Finding the biaxial strain in the (100) plane at which WMoN3F3 (Cm) has the desired strain normal to the plane

For WMoN3F3 (Cm), the biaxial strain in the (100) plane is sought at which the strain normal to the plane equals −0.417 % to within 0.050 %. The calculations use PBEsol in VASP 6.6.1. Runs can be carried out at the following settings only: -2.4, -1.2, +1.2 and +2.4 %.

A first run is made at −2.4 %. It gives 0.620 %.

It is known that a crystal that is stretched in a plane usually gets thinner across it. With the current value too high, this points to +1.2 % as the next setting, which gives −0.218 %.

Drawing a straight line through the last two results places the target at about +2.1 %. The run is made at +2.4 %, the nearest setting, and gives −0.405 %.

This value meets the tolerance, and no further runs are needed.